## Dependence of the mean nearest-neighbour distance of In6Se5S (single layer) on biaxial strain in its plane

This section determines, by PET-MAD-S 1.6 calculations in UPET, the biaxial strain in its plane that brings the mean nearest-neighbour distance of In6Se5S (single layer) to 2.6387 Å within 0.0020 Å. The set of permitted settings is restricted to -2.4, -1.2, 0, +1.2 and +2.4 %.

The first run, at +1.2 %, gives 2.6254 Å.
It is known that stretching a crystal usually moves its atoms apart. With the present value too low, the next run uses +2.4 % and gives 2.6376 Å.
The deviation from 2.6387 Å is within the tolerance. The search is complete after two runs.